To find the share of Nb replaced by Ta at which Nb (bcc) has a volume per atom of 18.139 Å³ (within 0.005 Å³), I ran optB88-vdW calculations in CP2K. Only 0, 25, 50, 75 and 100 % are available as settings for the runs.

I started at 50 %, which gives 18.102 Å³. The value is below the target. With a single point the direction is unknown, so I tried 75 % next, which gives 18.117 Å³. Still short of the target, though moving the right way. A run further on at 100 % gives 18.137 Å³. The value is acceptably close to 18.139 Å³, so no further runs are needed.

For reference, this is the full list of runs, in the sequence they were carried out:

| share replaced (%) | volume per atom (Å³) |
|---|---|
| 50 | 18.102 |
| 75 | 18.117 |
| 100 | 18.137 |